## Matching a target transverse speed of sound within a set of crystals that contain germanium

10 crystals that contain germanium are candidates. Goal: transverse speed of sound 2.8 km/s within 0.1 km/s. The transverse speed of sound of each is computed in turn with vdW-DF-cx in SIESTA.

Candidates, with mean atomic mass as already known:

| candidate | mean atomic mass (u) |
|---|---|
| CaMgGe (half-Heusler) | 45.67 |
| Si3Ge (P-4m2) | 39.22 |
| MgCdGe2P4 (I-4) | 50.73 |
| SrMgGe (half-Heusler) | 61.52 |
| Mg2Ge (antifluorite) | 40.41 |
| GePbSeS (R3m) | 97.72 |
| GeS2 (I-42d) | 45.58 |
| HfNiGe (half-Heusler) | 103.27 |
| GeTe (R3m) | 100.11 |
| GeSnPb2 (P-4m2) | 151.44 |

Among crystals that contain germanium, a higher mean atomic mass mostly goes with a lower transverse speed of sound, according to earlier results. The search uses this. Si3Ge is calculated first: 4.3 km/s. A candidate with a higher mean atomic mass should bring the value down. The next one is HfNiGe, whose mean atomic mass is 103.27 u, and it gives 2.7 km/s. This is the crystal that was sought. The search ends.